**Choice of strain along [100] under uniaxial stress for a target mean nearest-neighbour distance in Al3InAs2P2 (Pmm2)**

Problem: at which strain along [100] under uniaxial stress does the mean nearest-neighbour distance of Al3InAs2P2 (Pmm2) reach 2.4330 Å, within 0.0007 Å? Calculations with r2SCAN in VASP 6.6.1 answer this. The calculations are restricted to the settings -1.6, -0.8, 0, +0.8 and +1.6 %.

A first calculation at 0 % returns 2.4271 Å. The value so far is too low. Since stretching a crystal usually moves its atoms apart, the next run uses +1.6 %. It gives 2.4334 Å. The deviation from the target 2.4330 Å is within the tolerance. The search ends here. By interpolation between the runs, 2.4330 Å lies at about +1.498 %.